Matching the Fermi velocity of Hg (P6/mmm) to a target value through the biaxial strain in the (11-20) plane

For Hg (P6/mmm), the biaxial strain in the (11-20) plane giving a Fermi velocity of 11.138 ×10⁵ m/s (within 0.010 ×10⁵ m/s) is determined by a series of WC runs in Elk 10.4.9. All calculations were performed on structures relaxed with PBEsol. No settings other than -1.5, -1, -0.5 and 0 % were considered in the runs.

The search is started at 0 %, which gives 11.334 ×10⁵ m/s.

A value that is too high was obtained in the first run, which used the extreme setting. Only one side is therefore left, and -1 % is run next, giving 11.249 ×10⁵ m/s.

The last step went the right way but not far enough, so -1.5 %, further on, is tried next. It gives 11.143 ×10⁵ m/s.

With this, the tolerance is satisfied. In total, three runs were made.